Our goal is a crystal with an electron affinity of 5.36 eV, allowing 0.09 eV either way. There are 15 films that contain aluminium to choose from, and each calculation, done with LDA in VASP 6.6.1, covers one of them. All crystal structures were first relaxed with PBEsol, and the calculations were then done on those structures.

We start from the band gap of the candidates, which earlier calculations provide:

```
candidate         crystal structure    film  band gap (eV)
Al5As4P(100)                   Imm2   4.0 Å          1.927
GaAlN2(11-20)                  P3m1   4.7 Å          1.561
AlCuO2(11-20)              P6_3/mmc   7.1 Å          1.563
AlGaSbAs(11-20)                P3m1   6.3 Å          0.432
ScAl2InN4(11-20)               P3m1   5.0 Å          1.161
Al2AsP(100)                  Pmn2_1   5.9 Å          0.285
AlGaO3(110)                    C2/m  11.6 Å          1.933
AlInSbAs(11-20)                 R3m   4.3 Å          1.472
AlInCu2O4(11-20)              P-3m1   7.7 Å          0.410
Al4SbAs2P(010)                   Cm  10.2 Å          0.612
AlPO4(001)                     P2_1   4.5 Å          5.550
Al3AsP2(11-20)                 P3m1   7.8 Å          1.180
Al4GaAs5(100)                  Imm2   4.0 Å          1.786
AlInO3(11-20)                   R3c  10.3 Å          1.824
LiAlO2(001)                P4_12_12   7.8 Å          3.745
```

For films that contain aluminium, earlier results show the band gap and the electron affinity mostly moving in opposite directions, so a larger band gap suggests a smaller electron affinity. That guides our choice. We start with Al3AsP2(11-20), which gives 4.60 eV. This is too low, so a crystal with a smaller band gap is chosen next: AlInCu2O4(11-20), with a band gap of 0.410 eV. It gives 4.50 eV. Contrary to what we expected, AlInCu2O4(11-20) is further from the target. Clearly, more than the band gap matters. Since the result is too low, Al2AsP(100) comes next. Its band gap of 0.285 eV is smaller. The calculation gives 5.35 eV. So this crystal is the one we were looking for.